For ScGaN2 (Cm), the biaxial strain in the (001) plane giving a mean nearest-neighbour distance of 1.952 Å, within 0.001 Å, was sought. The runs used LDA in VASP 6.6.1. Runs were available for -2.25, -1.5, -0.75 and 0 %, and only for these.

At 0 %, the starting point, the result was 1.967 Å.

It is known that stretching a crystal usually moves its atoms apart. With the value too high, -0.75 % was chosen next and gave 1.962 Å.

Taking a straight line through the previous two runs, the target lay at about -2.25 %. -2.25 % was the nearest setting available and gave 1.953 Å.

The search ended here, since the result was within the tolerance.